Setting the mean nearest-neighbour distance of LaNdBi2 (R-3m) by adjusting the biaxial strain in the (0001) plane

At which biaxial strain in the (0001) plane does the mean nearest-neighbour distance of LaNdBi2 (R-3m) reach 3.2728 Å, within 0.0030 Å? Calculations with PET-OMat-S in UPET 0.3.1 answer this. We are restricted to runs at -3, -1.5, 0, +1.5 and +3 %.

Starting at 0 %, we obtain 3.2854 Å. It is known that stretching a crystal usually moves its atoms apart. Since the value so far is too high, this points the search toward -3 %, and that setting gives 3.2586 Å. From a straight line through the two latest points, the target should be near -1.4 %. At -1.5 %, the nearest possible setting, we get 3.2720 Å. No more runs are needed, since this result is within the tolerance of the target.